This part looks for a crystal among 11 crystals of space group P4/nmm that contain fluorine whose minimum direct gap is 5.2 eV, with a tolerance of 0.2 eV. Candidates are calculated one after the other with PBE, using FLEUR. A separate method, PBEsol, was used to relax the crystal structures before these calculations were made. The table below lists the known mean atomic mass for each of the candidates.

```
candidate	mean atomic mass (u)
BaCdPF	74.9
CaIF	62.0
SrCdAsF	73.5
CaClF	31.5
SrClF	47.4
SrCdBiF	107.0
BaBrF	78.7
LaOF	58.0
BaCuTeF	86.9
BaAuTeF	120.2
CaBrF	46.3
```

For crystals of space group P4/nmm that contain fluorine, previous calculations suggest that a higher mean atomic mass usually goes together with a smaller value of the minimum direct gap. The search made use of this trend.

BaCdPF is calculated first, with a result of 1.1 eV. This is too low, so the next candidate has a lower mean atomic mass: CaClF, with 31.5 u. It gives 5.7 eV. A linear estimate points to a mean atomic mass of about 36.2 u. Among the remaining crystals, CaBrF is closest (46.3 u). For it, 5.2 eV is found. Since this lies within the tolerance, this crystal is the one being searched for.